### Dependence of the strain normal to the plane of TiVSi4 (F222) on biaxial strain in the (100) plane

Sought: the biaxial strain in the (100) plane that gives TiVSi4 (F222) a strain normal to the plane of 0.75 % ± 0.07 %. Method: PBE. Program: SIESTA. Calculations are available only at -2, -1, +1 and +2 %.

The search begins at +1 % with a result of −0.33 %. The result is too low. The next setting, −2 %, was taken on the side indicated by the fact that a crystal that is stretched in a plane usually gets thinner across it. It gave 0.71 %. The deviation from the target 0.75 % is within the tolerance, so the search stops here.